For Si2Ge (I-4m2), the aim is a band gap of 0.635 eV within 0.010 eV, reached by varying the share of Ge replaced by Sn. The runs use r2SCAN in VASP 6.6.1. Runs can be carried out at 0, 25, 50, 75 and 100 %, and at no other setting.

The first run, at 75 %, gives 0.491 eV. The value is below the target, but one result cannot show how the setting should change. A second run at 25 % gives 0.633 eV. This is within the tolerance, and the search ends after two runs.